We have 13 crystals of space group R3 that contain oxygen and want one whose bulk modulus is 184.63 GPa, plus or minus 7.00 GPa. One candidate at a time, we calculate it with SevenNet-l3i5 in SevenNet 0.13.0. Earlier calculations give us the formation energy for each candidate. They are collected here:

| candidate | formation energy (eV/atom) |
|---|---|
| NaNb2AgO6 | −2.09 |
| MgZnSn2O6 | −1.80 |
| SiGeSn2O6 | −1.82 |
| ScHfTiCuO6 | −2.82 |
| ScGa3O6 | −2.22 |
| Al3GaO6 | −2.71 |
| ScAl3Ga4O12 | −2.45 |
| YGa2InO6 | −2.14 |
| GeSb2O6 | −1.20 |
| SnSb2O6 | −1.23 |
| Ti3InO6 | −2.52 |
| KLiTa2O6 | −2.64 |
| PbSb2O6 | −1.18 |

So for crystals of space group R3 that contain oxygen, the earlier results suggest a rule: when the formation energy is higher, the bulk modulus is mostly lower. We use that to pick candidates.

So we try MgZnSn2O6 first, and the bulk modulus is 141.12 GPa.

Too low. We go to a lower formation energy and take ScGa3O6, whose formation energy is −2.22 eV/atom. That gives 182.58 GPa.

This result falls within the tolerance, which makes this crystal the one being looked for.